For BaSrRu2O6 (P4/mmm), I searched for the biaxial strain in the (001) plane that brings the maximum atomic spin moment to 1.13 μB ± 0.01 μB. All runs used PBEsol in VASP 6.6.1. My runs are restricted to a fixed set of settings, namely -1.5, -1, -0.5 and 0 %.

Starting point: 0 %, result 1.15 μB. Because the first result was too high at the extreme setting, only one side of the range is left to search. I took −0.5 % next and obtained 1.13 μB. The result lies within the tolerance of the target, so no further runs are needed.